The question here is which pressure brings the density of Si3Ge (C2/m) to 3.12 g/cm³, within 0.01 g/cm³. We answer it with PET-OMat-S calculations in UPET. Runs are possible at 0, 1, 2, 3 and 4 GPa, and at no other settings.

To begin with, a run at 0 GPa gives 3.08 g/cm³.

The value so far is too low. Since pressure raises the density, the next setting to try is 1 GPa, which gives 3.12 g/cm³.

That is close enough, and the search ends.